For TiNiO3 (R-3), the thickness of a film with (0001) faces required to bring the mean nearest-neighbour distance to 1.81 Å, within 0.01 Å, was established by a series of PBEsol calculations with VASP 6.6.1. The search is limited to the values 4.5, 9, 13.6 and 18.1 Å, at which calculations can be performed.

The first calculation, performed at 9 Å, yielded 1.87 Å. As the result exceeded the target and one run does not indicate the direction, a second calculation was performed at 18.1 Å, yielding 1.89 Å. The direction of the last step was incorrect, and the next run was therefore performed at 4.5 Å. A value of 1.81 Å was found. Agreement within the tolerance was thereby reached after three runs, and the search was ended.

All runs described above are listed in the following table in the order in which they were performed.

| thickness (Å) | mean nearest-neighbour distance (Å) |
|---|---|
| 9 | 1.87 |
| 18.1 | 1.89 |
| 4.5 | 1.81 |